Target: an effective electron mass of 0.317 mₑ, within 0.030 mₑ. Candidates: 13 crystals that contain tin. Each is calculated in turn with TASK, using GPAW. All calculations use structures relaxed earlier with r2SCAN. Known band gaps of the candidates, from earlier calculations:

```
candidate,band gap (eV)
In2CdSnP4 (I-42m),1.550
MgAg2SnSe4 (I-42m),1.077
Ge3SnO8 (C2/m),2.786
CsSnBr3 (cubic perovskite),1.295
Ga2CdSnAs4 (I-42m),0.711
Cu4Hg2GeSnS8 (Amm2),0.512
SiGe2SnO8 (Pm),3.415
CdCuAgSnSe4 (I-4),0.373
MgAg2SnS4 (I-42m),1.668
GeSnC2 (Cm),2.552
SrCaSn2O6 (Imm2),3.573
TiGeSn2O8 (Cmm2),2.802
Hf2SiSnO8 (I-4m2),5.204
```

Earlier results for crystals that contain tin show that those with a larger band gap mostly have a larger effective electron mass. This guides the choice.

Starting with Ga2CdSnAs4, the calculation gives 0.047 mₑ. The result is below the target. A larger band gap is needed, so MgAg2SnS4 (1.668 eV) comes next and gives 0.315 mₑ. This is the crystal sought, and the search stops here after two runs.